Matching a prescribed surface energy within a set of films with (0001) faces

I want to find, among 9 films with (0001) faces, one with a surface energy of 0.547 J/m², within 0.090 J/m². I compute the candidates one after another with PET-OMAD-S in UPET.

Before starting, I collect the known mean nearest-neighbour distance of each candidate from earlier calculations in a table.

| candidate | crystal structure | film | mean nearest-neighbour distance (Å) |
|---|---|---|---|
| Al3Cu2(0001) | P-3m1 | 5.1 Å | 2.508 |
| Ru3W(0001) | P6_3/mmc | 8.6 Å | 2.558 |
| TaW3(0001) | R-3m | 4.6 Å | 2.527 |
| WSn2(0001) | P6_222 | 12.5 Å | 2.781 |
| GaCu3(0001) | P6_3/mmc | 4.3 Å | 2.544 |
| Ga3Pt2(0001) | P-3m1 | 15.8 Å | 2.549 |
| WPb2(0001) | P6_222 | 5.1 Å | 2.784 |
| MgTiO3(0001) | R-3 | 18.5 Å | 1.892 |
| BaPb3(0001) | R-3m | 5.7 Å | 3.313 |

In earlier results for films with (0001) faces, the ones with a larger mean nearest-neighbour distance have mostly shown a lower surface energy. This guides which candidate I try next.

My first calculation is for Ru3W(0001). It gives 2.710 J/m². Too high. The next candidate has a larger mean nearest-neighbour distance: BaPb3(0001) (3.313 Å). The result is 0.298 J/m². Too low. The next candidate has a smaller mean nearest-neighbour distance: WPb2(0001) (2.784 Å). The result is 0.569 J/m². This crystal is the one I was looking for, so the search ends here.